This part asks at which biaxial strain in the (11-20) plane the volume per atom of TiMo3N4 (P-6m2) comes to 10.07 Å³, with a tolerance of 0.02 Å³. To answer this, calculations were run with PET-MAD-S 1.6 in UPET 0.3.1. It should be kept in mind that runs are possible only at 0, +1, +2 and +3 %.

The first run, at +2 %, gives 10.21 Å³. At this stage the value is too high. Since stretching a crystal usually gives it more volume, the search moved to 0 %, and the calculation there gave 9.93 Å³.

Following a straight line through the last two points, the target should be reached at about +1.0 %. At +1 %, the closest setting available, the result is 10.07 Å³. This meets the target of 10.07 Å³ within the tolerance, and the search ends.